Finding the share of Sc replaced by Hf that gives ScAl2 (cubic Laves) a target distance to the site's neighbours

We look for the share of Sc replaced by Hf at which ScAl2 (cubic Laves) has a distance to the site's neighbours of 3.1506 Å, within 0.0004 Å, and run CHGNet 0.3.0 calculations in the chgnet package to find it. The data set contains runs at 0, 6.25, 12.5 and 25 % only.

Starting at 6.25 %, the calculation gives 3.1514 Å. That is too high, and one run does not show which way to go, so a second run follows at 25 %. It gives 3.1437 Å. The runs at 6.25 % and 25 % enclose the target. A run at 12.5 %, between the two, yields 3.1493 Å. The search ends without a match. The target of 3.1506 Å lies between the results for the neighbouring settings 6.25 % and 12.5 %, yet both miss the tolerance. Of the two, 6.25 % comes closest with 3.1514 Å. Linear interpolation puts the target at roughly 8.6 %.